### On the biaxial strain in its plane required for a given band gap of ZrHf2Se6 (single layer)

The task is to find the biaxial strain in its plane at which the band gap of ZrHf2Se6 (single layer) reaches 0.556 eV, within 0.040 eV. This is answered by calculations with PBEsol in GPAW. A run may be performed at each of the settings -3, -1.5, 0, +1.5 and +3 %, but at no other setting.

The initial calculation at 0 % yields 0.381 eV. The result lies below the target, and one run alone does not indicate the direction of change. A second run at +3 % gives 0.746 eV. Drawing a straight line through the last two points puts the target near +1.4 %. The next run is therefore made at +1.5 %, the nearest available setting, and gives 0.572 eV. This is within the tolerance, and the search ends here.